# Finding a crystal of the required formation energy among crystals that contain titanium

Aim: find among 13 crystals that contain titanium one whose formation energy is -3.20 eV/atom, within 0.10 eV/atom. Candidates are run one by one with PBEsol in GPAW 26.7.0. Earlier calculations give the following values of mean nearest-neighbour distance for the candidates.

| candidate | structure | mean nearest-neighbour distance (Å) |
|---|---|---|
| Ti2GaTlS6 | Pmm2 | 2.33 |
| BaSrHfTiO6 | Pmm2 | 2.11 |
| Ti2GeO | Cmmm | 2.15 |
| ZrTiW2C4 | C2/m | 2.15 |
| TiAlBi2O6 | C2/m | 2.00 |
| TiSiO4 | P6_3 | 1.66 |
| Ti3SiC2 | P6_3/mmc | 2.19 |
| TiPtSiGe | P2_1 | 2.53 |
| KTi2PC | P4mm | 2.31 |
| TiW | R-3m | 2.82 |
| TiSi5C6 | P3m1 | 1.90 |
| ZrTiO4 | Pmn2_1 | 1.89 |
| TiNb4N5 | C2/m | 2.14 |

As a guide: in earlier results for crystals that contain titanium, a larger mean nearest-neighbour distance usually came with a higher formation energy.

The calculation for KTi2PC, the first candidate, gives -0.43 eV/atom.

Since that is too high, ZrTiO4 is run next for its smaller mean nearest-neighbour distance (1.89 Å). It gives -3.19 eV/atom.

That matches the target of -3.20 eV/atom. Search closed after two runs.